## Screening crystals of space group P-6m2 that contain tin by maximum zone-centre phonon frequency without LO shift

Which of 10 crystals of space group P-6m2 that contain tin has a maximum zone-centre phonon frequency without LO shift of 217.19 cm⁻¹, within 20.00 cm⁻¹? Maximum zone-centre phonon frequency without LO shift is calculated one candidate at a time with MACE-MPA-0 in MACE.

Each candidate already has a calculated mean nearest-neighbour distance, listed below.

| candidate | mean nearest-neighbour distance (Å) |
|---|---|
| Ni3CuSn2 | 2.5501 |
| Ni2SnBi | 2.5986 |
| Al2CdSnO6 | 2.0115 |
| Ni3Au3Sn2 | 2.7402 |
| Au3Pd3Sn2 | 2.9031 |
| Ag3Pd3Sn2 | 2.8938 |
| Cu3Pd3Sn2 | 2.7239 |
| Au2SnBi | 2.8785 |
| Co4GeSn | 2.4146 |
| Na2CdSnO4 | 2.1289 |

For crystals of space group P-6m2 that contain tin, earlier results link a larger mean nearest-neighbour distance mostly to a lower maximum zone-centre phonon frequency without LO shift, which guides the next choice. Start with Cu3Pd3Sn2. Its maximum zone-centre phonon frequency without LO shift is 187.12 cm⁻¹. That is too low, so the next candidate has a smaller mean nearest-neighbour distance: Ni2SnBi, with 2.5986 Å. It gives 207.25 cm⁻¹. This crystal meets the target of 217.19 cm⁻¹ within tolerance. Search ends.